# Searching crystals of two elements for a wanted band gap

Here it is shown how one of 14 crystals of two elements can be found with a band gap within 0.10 eV of 0.72 eV. Each calculation is made with PBE+D3(BJ) in Quantum ESPRESSO and covers a single candidate. From earlier calculations, the formation energy is already available for every candidate. These values are shown below.

| candidate | structure | formation energy (eV/atom) |
|---|---|---|
| SnO | Pmn2_1 | -1.22 |
| Au4Ge3 | R-3m | 0.10 |
| Mg3Sb2 | P-3m1 | -0.37 |
| AsI3 | R-3 | -0.53 |
| Al3Ge | P6_3/mmc | 0.10 |
| In2Se3 | Imm2 | -0.48 |
| CdS | zinc blende | -0.68 |
| NaF | rock salt | -2.79 |
| Al2Au | antifluorite | -0.38 |
| SbBr3 | C2/m | -0.84 |
| CdCl2 | R-3m | -1.22 |
| Tl4O3 | P2_1/m | -0.63 |
| CdCl2 | P-3m1 | -1.20 |
| Bi2Se3 | R-3m | -0.40 |

In earlier results for crystals of two elements, crystals with a higher formation energy mostly showed a smaller band gap. Candidates are therefore picked with this trend in mind. The search is started with SnO. Its band gap comes out as 1.27 eV. The result lies above the target. For this reason SbBr3 is taken next, as its formation energy is higher (-0.84 eV/atom). A value of 2.19 eV is obtained. With SbBr3, the search has moved away from the target, contrary to the rule of thumb. Formation energy is thus only a rough guide, and further candidates are tried. A higher formation energy should bring the value down, so Mg3Sb2 is chosen, with -0.37 eV/atom. Its result is 0.20 eV. The next candidate is chosen with a straight line through the last two results, which meets the target at a formation energy of about -0.49 eV/atom. This is closest to In2Se3 (-0.48 eV/atom), which gives 0.18 eV. The rule of thumb does not hold for In2Se3: its result has moved away from the target. Other factors besides formation energy must play a part, and the search is continued. A lower formation energy should bring the value up, so CdS is chosen, with -0.68 eV/atom. Its result is 1.08 eV. From the last two results, a straight line suggests a formation energy of about -0.60 eV/atom. The candidate closest to this is Tl4O3, with -0.63 eV/atom, and a value of 0.68 eV is found. This crystal is therefore the one that was looked for, and the search is complete.